The goal here is to find, among 11 crystals of space group Amm2, a crystal with a minimum optical phonon frequency of 79 cm⁻¹, within 1 cm⁻¹. Each candidate is calculated separately with Stillinger-Weber in LAMMPS. Earlier calculations give the mean nearest-neighbour distance for every candidate, as shown in the following table.

```
candidate     mean nearest-neighbour distance (Å)
Zn2Cd2TeSeS2                               2.4729
ZnHg3Se4                                   2.5463
ZnHg3TeSe2S                                2.5549
CdHg3SeS3                                  2.5419
Zn3CdSeS3                                  2.4024
Hg4TeSe2S                                  2.6051
Cd7HgTe2Se6                                2.6445
ZnHg3S4                                    2.4439
ZnHg3Te4                                   2.7207
Zn7HgTe2Se6                                2.4949
Zn4TeSe2S                                  2.4362
```

For crystals of space group Amm2, a larger mean nearest-neighbour distance has mostly gone together with a lower minimum optical phonon frequency in earlier results, and this helps us decide which candidate to try.

The first candidate is ZnHg3TeSe2S, with a minimum optical phonon frequency of 44 cm⁻¹. The value falls short of the target, so we go to a smaller mean nearest-neighbour distance. For Zn3CdSeS3 (mean nearest-neighbour distance 2.4024 Å), the result is 89 cm⁻¹. The linear estimate from the last two results is a mean nearest-neighbour distance of about 2.4363 Å. The closest remaining candidate is Zn4TeSe2S, with 2.4362 Å, and it yields 79 cm⁻¹. This crystal is the one we were looking for, so the search ends after three runs.